Finding the biaxial strain in the (001) plane at which CsPbF3 (cubic perovskite) reaches a target mean nearest-neighbour distance

Using CP2K with PBE+D3, we search for the biaxial strain in the (001) plane that gives CsPbF3 (cubic perovskite) a mean nearest-neighbour distance of 2.627 Å, accepting any result within 0.002 Å of this value. Runs are available at -1.5, -0.75, 0, +0.75 and +1.5 % and at no other setting.

A first calculation at 0 % gives a value of 2.641 Å.

As the current result is too high and stretching a crystal usually moves its atoms apart, the search continues on the side this indicates, with -0.75 %. That run gives 2.627 Å.

The target of 2.627 Å is thus met within the tolerance, which concludes the search.